Searching crystals of space group Pmm2 that contain oxygen for a target minimum direct gap

Among 9 crystals of space group Pmm2 that contain oxygen, I search for a minimum direct gap of 2.409 eV within 0.040 eV, using r2SCAN+rVV10 in VASP for one candidate after another. I list below the formation energy of each candidate, as known from earlier calculations.

| candidate | formation energy (eV/atom) |
|---|---|
| Ba2TaBiO6 | -2.7274 |
| Sr2TaBiO6 | -2.6860 |
| ScNbPb2O6 | -2.6028 |
| HfSi2GeO8 | -2.5823 |
| TaSn2BiO6 | -1.8243 |
| TaSn2SbO6 | -1.7980 |
| TaPb2BiO6 | -1.8979 |
| Ca2TaBiO6 | -2.6312 |
| ScTaSn2O6 | -2.5651 |

In earlier results for crystals of space group Pmm2 that contain oxygen, the minimum direct gap mostly falls as the formation energy rises, so a higher formation energy points to a smaller minimum direct gap. I picked candidates on that basis.

For TaSn2SbO6, the first candidate, I get 1.310 eV. The result is too low. I move to a lower formation energy and try ScTaSn2O6 (-2.5651 eV/atom), which gives 2.386 eV. This is the crystal I was looking for.